Finding the biaxial strain in the (0001) plane that gives MgZnO2 (R-3m) a chosen volume per atom

We want the biaxial strain in the (0001) plane at which MgZnO2 (R-3m) has a volume per atom of 10.42 Å³, give or take 0.03 Å³, and find it with RPBE in SIESTA 5.4.2. The set of possible runs is fixed: -2, -1, 0, +1 and +2 %.

The first run, at 0 %, gives 10.25 Å³.

So far the result is too low, and we know that stretching a crystal usually gives it more volume. That points to +1 % as the next setting. It gives 10.41 Å³. That is within the tolerance, and the search is complete.